We want to find the pressure at which TiPtGe (half-Heusler) has a lattice parameter a of 5.9187 Å, allowing 0.0060 Å either way. Each run is a calculation with PET-OMAD-S in UPET. Runs are available at 0, 3, 6 and 12 GPa and at no other settings.

A first calculation at 12 GPa yields 5.7915 Å. Our current value is too low. Because pressure usually shortens the lattice parameters, the next run uses 6 GPa, and the result is 5.8486 Å. The straight line through our last two points crosses the target near −1.4 GPa. Running at 0 GPa, the closest setting, gives 5.9172 Å. We are now close enough to the target of 5.9187 Å, and the search is complete after three runs.